The target is a minimum direct gap of 2.3 eV within 0.2 eV. Candidates are 11 crystals that contain magnesium, calculated successively with G0W0@PBE in VASP 6.6.1. The calculations use structures previously relaxed with r2SCAN.

Already known for all candidates is the mean atomic mass, shown below.

| candidate | structure | mean atomic mass (u) |
|---|---|---|
| MgTiO3 | R-3 | 24.03 |
| Mg3CdTeS3 | P3m1 | 51.14 |
| MgInBiH6 | P3m1 | 39.35 |
| MgZn3O4 | Cm | 35.56 |
| Mg2Si | antifluorite | 25.56 |
| MgSiAs2O8 | Amm2 | 27.52 |
| Mg3HgSe2S2 | P3m1 | 61.95 |
| MgAlGaSe4 | I-4 | 62.41 |
| MgBe2N2 | P-3m1 | 14.07 |
| MgHgS2 | R3m | 72.25 |
| MgZnCd2O4 | Pm | 47.31 |

Earlier results show that crystals that contain magnesium with a higher mean atomic mass mostly have a smaller minimum direct gap. The selection follows this trend.

The calculation begins with MgBe2N2 and yields 6.8 eV. Since the value lies above the target, we turn to Mg3HgSe2S2, whose mean atomic mass is higher at 61.95 u. It gives 1.9 eV. This is too low, so a crystal with a lower mean atomic mass follows: Mg3CdTeS3 (51.14 u), giving 2.2 eV. With this result, the crystal matching 2.3 eV is found.